**Matching a set value of band gap in a screen of crystals that contain aluminium**

The search concerned 10 crystals that contain aluminium. A band gap of 2.88 eV, with a tolerance of 0.10 eV, was to be found, and the candidates were calculated one at a time at the PBE0@PBE level with GPAW 26.7.0. The calculations were based on structures relaxed in advance with PBEsol.

The table below gives the previously known mean atomic mass of each candidate.

\begin{tabular}{lrr}
\hline
candidate & structure & mean atomic mass (u) \\
\hline
Al2InN3 & Cmc2\_1 & 35.1 \\
Al4GaInAs6 & P3m1 & 61.8 \\
Al4GaP5 & Cm & 33.3 \\
AlGaO3 & Cm & 28.9 \\
Al2GaSbAs2 & Imm2 & 65.9 \\
Al3InO6 & Cm & 29.2 \\
Zn2Al3InO8 & R-3m & 32.5 \\
Al3Ga2BN6 & P31m & 26.3 \\
LaYAl2O6 & P4/mmm & 37.8 \\
GaAlP2 & Pmn2\_1 & 39.7 \\
\hline
\end{tabular}

Since, for crystals that contain aluminium, a higher mean atomic mass has mostly been accompanied by a smaller band gap in earlier results, candidates are chosen with this in view.

The first candidate was Al3Ga2BN6, for which a band gap of 5.44 eV was obtained.

A result above the target was obtained, so GaAlP2 was selected, having a higher mean atomic mass of 39.7 u. The calculation gave 2.89 eV.

The target of 2.88 eV is thus met within the tolerance, and the search is concluded after two runs.